The task is to find which of 10 crystals of space group I-42m that contain sulfur has a maximum zone-centre phonon frequency without LO shift of 357.6 cm⁻¹, within 5.0 cm⁻¹. We calculate the maximum zone-centre phonon frequency without LO shift one candidate at a time with r2SCAN in the unnamed code. The table below lists the volume per atom of each candidate from earlier calculations.

```
candidate  volume per atom (Å³)
MgCd2HgS4                  24.8
GaCu2BS4                   16.2
Zn2GaCuS4                  19.1
Zn2AlCuS4                  19.0
ZnCu2PbS4                  20.6
Zr2HfTiS8                  20.5
LiMg2InS4                  22.8
TiCdCu2S4                  20.1
KMg2GaS4                   23.2
Cu3SbS4                    19.4
```

The choice draws on earlier results for crystals of space group I-42m that contain sulfur: where the volume per atom is larger, the maximum zone-centre phonon frequency without LO shift is mostly lower.

1. We start with GaCu2BS4, which gives 635.6 cm⁻¹.
2. The result exceeds the target. We move to a larger volume per atom and take KMg2GaS4 (23.2 Å³), which yields 360.0 cm⁻¹.

That result matches the target within the tolerance, and this crystal is the one the search looks for.